**Which strain along [0001] under uniaxial stress gives NiTe (NiAs type) the right volume per atom**

At which strain along [0001] under uniaxial stress does NiTe (NiAs type) reach a volume per atom of 17.50 Å³, within 0.01 Å³? We answer that by running PBEsol calculations in VASP 6.6.1. Keep in mind that the choices are -3, -2, -1 and 0 %. We can't do a run at any other setting.

First try: -3 %, which gives 17.48 Å³. We know that stretching a crystal usually gives it more volume. With the current value too low, the sensible next step is -2 %, and that gives 17.55 Å³. At this point there's nothing left to try: -3 % and -2 % are neighbours, 17.50 Å³ lies between their results, and both are outside the tolerance. The nearer one is -3 %, giving 17.48 Å³. A linear estimate places the target at about -2.7 %.